Finding a target band gap among crystals of space group I4_1md

Calculations with LDA (VWN) in FLEUR are used to identify which of 9 crystals of space group I4_1md reaches a band gap of 0.48 eV, within 0.09 eV, by taking the candidates one at a time. The structures used here were not relaxed with the same method but had been relaxed beforehand with r2SCAN.

For each candidate, the mean atomic mass is known in advance, as shown in the following table.

| candidate | mean atomic mass (u) |
|---|---|
| WAs | 129.38 |
| TaN | 97.48 |
| TaAs | 127.94 |
| NbN | 53.46 |
| NbAs | 83.91 |
| TiSnO4 | 38.43 |
| HfTiO4 | 48.39 |
| NbS | 62.48 |
| ZrTiO4 | 33.85 |

In earlier results for crystals of space group I4_1md, a higher mean atomic mass has mostly been accompanied by a smaller band gap. We use this trend to decide which of the candidates to examine. Taking WAs first, we obtain 0.00 eV. Because the last value is too low, the next candidate should have a lower mean atomic mass. TaN, at 97.48 u, is chosen and yields 0.53 eV. This is within the tolerance around the target of 0.48 eV, so the crystal sought has been found.